Searching oxygen vacancies in crystals that contain oxygen for a target defect formation energy

The aim was to identify which of 11 oxygen vacancies in crystals that contain oxygen had a defect formation energy of 3.952 eV within 0.200 eV. Candidates were calculated one after the other with r2SCAN+D3(BJ) in VASP 6.6.1.

Values of the maximum shift of a host atom from earlier calculations were available for all candidates and are given below.

```
candidate  crystal structure                                               defect  max. shift of a host atom (Å)
Nb2PdS3O3                 Cm            O vacancy (site 2 of 3), cell of 26 atoms                          0.307
CdSn5O6                 Pmm2            O vacancy (site 4 of 4), cell of 23 atoms                          0.546
Al2CdSnO6              P-3m1           O vacancy (next to 3 Al), cell of 29 atoms                          0.338
ZrO2               CdI2 type                          O vacancy, cell of 26 atoms                          0.074
BaP2H4O4                Ccce                          O vacancy, cell of 43 atoms                          0.228
BiC2O3                  C2/m            O vacancy (1-fold site), cell of 35 atoms                          0.586
BiClO                 P4/nmm                          O vacancy, cell of 23 atoms                          0.292
AgNO2                   Imm2                          O vacancy, cell of 31 atoms                          0.626
ZnCdH4O4                P2/m            O vacancy (3-fold site), cell of 29 atoms                          1.001
MgSn3O4                 Pmm2  O vacancy (next to 2 Mg and 2 Sn), cell of 31 atoms                          0.140
Hg2SO4                  P2/c            O vacancy (site 1 of 2), cell of 27 atoms                          1.204
```

Previous results on oxygen vacancies in crystals that contain oxygen showed the maximum shift of a host atom and the defect formation energy mostly moving in opposite directions, those with a larger maximum shift of a host atom having a lower defect formation energy. This guided the search. The first candidate was the O vacancy in BiClO, with a calculated defect formation energy of 4.236 eV. This result was too high, so a crystal with a larger maximum shift of a host atom was taken next: the O vacancy in Al2CdSnO6, with 0.338 Å, gave 7.016 eV. With the O vacancy in Al2CdSnO6, the result moved in the wrong direction, which indicated that the maximum shift of a host atom was not all that counted. Further candidates were calculated. To lower the result, we selected the O vacancy in Hg2SO4, whose maximum shift of a host atom of 1.204 Å was larger, and obtained 2.578 eV. From a straight line through the two latest results, the target was expected near a maximum shift of a host atom of 0.936 Å. We therefore calculated the O vacancy in ZnCdH4O4, with 1.001 Å, and obtained 3.410 eV. The result fell short of the target, so a candidate with a smaller maximum shift of a host atom was calculated next. For the O vacancy in BiC2O3, with 0.586 Å, the result was 3.961 eV. This crystal was accordingly the one sought, and no further candidates were examined after five runs.